For AlRuBi2O6 (Fm-3m), we search for the pressure that gives a volume per atom of 11.44 Å³ within 0.02 Å³. The runs use PET-OMat-S in UPET. Calculations are available only at 0, 2, 4, 6 and 8 GPa.

We start at 0 GPa. This gives 11.69 Å³. The value so far is too high. Since pressure lowers the volume per atom, the next run uses 4 GPa. It gives 11.45 Å³. This is within the tolerance of the target, so the search stops.